One by one, 10 crystals that contain arsenic are calculated with r2SCAN in VASP 6.6.1, with the goal of finding a melting point of 979 K within 30 K. A machine-learned potential gave a first melting point, which was then corrected to r2SCAN. Earlier calculations give the formation energy of each candidate, as listed in the following table.

| candidate | structure | formation energy (eV/atom) |
|---|---|---|
| GaAs | zinc blende | −0.459 |
| Tl3AsSe3 | R3m | −0.385 |
| AlAs | zinc blende | −0.633 |
| CdAs2 | I4_122 | −0.152 |
| CdSiAs2 | I-42d | −0.204 |
| MgGeAs2 | I-42d | −0.366 |
| CdGeAs2 | I-42d | −0.153 |
| ZnSiAs2 | I-42d | −0.281 |
| BeGeAs2 | I-42d | −0.250 |
| InAs | zinc blende | −0.395 |

Earlier results for crystals that contain arsenic show that those with a higher formation energy mostly have a lower melting point. This trend guides the choice among the candidates.

We begin with AlAs, for which the calculation gives 1951 K. Being above the target, this result leads us to ZnSiAs2, which has a higher formation energy of −0.281 eV/atom. The calculation returns 1355 K. Since the value is too high, we move to a crystal with a higher formation energy, namely CdAs2 at −0.152 eV/atom. Its result is 863 K. The last two results, joined by a straight line, point to a formation energy of about −0.182 eV/atom. We take CdSiAs2, whose formation energy of −0.204 eV/atom is closest, and obtain 1178 K. A linear estimate from the last two results suggests a formation energy near −0.171 eV/atom. The closest remaining candidate is CdGeAs2, with −0.153 eV/atom, which yields 957 K. The search thus ends with this crystal, which matches the target of 979 K within the tolerance. In total it took five runs.